Using VASP with PBE, several runs were made to find the shear strain between [001] and [100] at which Ge2SiN4 (Imma) has a band gap of 2.32 eV, allowing a difference of 0.02 eV. For the relaxation of the crystal structures, PBEsol was used, a different method from the one behind these values. Only a fixed set of settings is available for the runs, namely 0, +1.8, +3.6 and +5.4 %.

The first run, at 0 %, gives 2.43 eV. Since the first result was too high and it came from the setting at the very end of the range, the search had to move in the only direction left. This led to +1.8 %, which gave 2.42 eV.

This moved in the right direction, but not by enough. A run further on, at +3.6 %, gives 2.31 eV. This meets the target of 2.32 eV within the tolerance, and the search ends. Interpolation between the runs gives about +3.44 % as the setting for exactly 2.32 eV.